CuAgCl2 (R3m): lattice parameter a controlled by pressure

Target: a lattice parameter a of 3.6549 Å ± 0.0200 Å for CuAgCl2 (R3m). Setting varied: pressure. Method: GFN1-xTB, run in tblite 0.8.0. Only the settings 0, 1.5, 3 and 6 GPa are available for runs.

The search starts at 0 GPa, which gives 4.0063 Å. 1.5 GPa is chosen next, because the value is too high and pressure usually shortens the lattice parameters. It gives 3.9527 Å. Not far enough yet. At 3 GPa, further in the same direction, the result is 3.8956 Å. The change was in the right direction but too small, so the next run is further on, at 6 GPa. It gives 3.6429 Å. The result is close enough to 3.6549 Å, and the search is complete after four runs. Interpolating between the runs gives about 5.86 GPa for exactly 3.6549 Å.

The runs above, listed in the order in which they were carried out:

| pressure (GPa) | a (Å) |
|---|---|
| 0 | 4.0063 |
| 1.5 | 3.9527 |
| 3 | 3.8956 |
| 6 | 3.6429 |